The aim here is to identify, among 15 films with (100) faces, a crystal whose work function equals 4.24 eV within 0.06 eV. Candidates are calculated one after another with r2SCAN in the unnamed plane-wave code.

The candidates, together with their mean nearest-neighbour distances from earlier calculations, are listed below.

| candidate | crystal structure | film | mean nearest-neighbour distance (Å) |
|---|---|---|---|
| Ca2CuCl2O2(100) | I4/mmm | 7.6 Å | 2.28 |
| Ni2PtRu3(100) | Pmma | 7.4 Å | 2.47 |
| ThPt2B2C(100) | I4/mmm | 5.7 Å | 1.91 |
| ThAu2Si2(100) | I4/mmm | 4.3 Å | 2.61 |
| LaMg4ScZn4(100) | – | 9 Å, Sc at the surface | 2.69 |
| LaMg2Zn2(100) | – | 9 Å, La at the surface | 2.73 |
| Hf2TiN3(100) | P2_1/m | 10.8 Å | 2.11 |
| Ta6Nb(100) | C2/m | 15.4 Å | 2.79 |
| YPd2Ge2(100) | I4/mmm | 8.4 Å | 2.57 |
| BaPtSi3(100) | I4mm | 8.8 Å | 2.61 |
| Nb8Sn(100) | I4/mmm | 9.8 Å | 2.73 |
| LaYMg4Zn4(100) | – | 9 Å, Y at the surface | 2.72 |
| RuB2(100) | Pmmn | 5.7 Å | 1.85 |
| ThOsSi3(100) | I4mm | 12.6 Å | 2.50 |
| Al4CoNiRu2(100) | I4/mmm | 6.2 Å | 2.48 |

In earlier results for films with (100) faces, the mean nearest-neighbour distance and the work function mostly move in opposite directions, those with a larger mean nearest-neighbour distance having a smaller work function. This serves as a guide to the choice.

The first candidate is RuB2(100), for which the work function comes out as 5.07 eV. Since the value exceeds the target, the next candidate should have a larger mean nearest-neighbour distance. The choice falls on Hf2TiN3(100) (2.11 Å), which gives 3.93 eV. Being too low, this value points to a crystal with a smaller mean nearest-neighbour distance. ThPt2B2C(100), with 1.91 Å, is calculated next and gives 4.28 eV. This crystal thus satisfies the criterion, and the search ends here.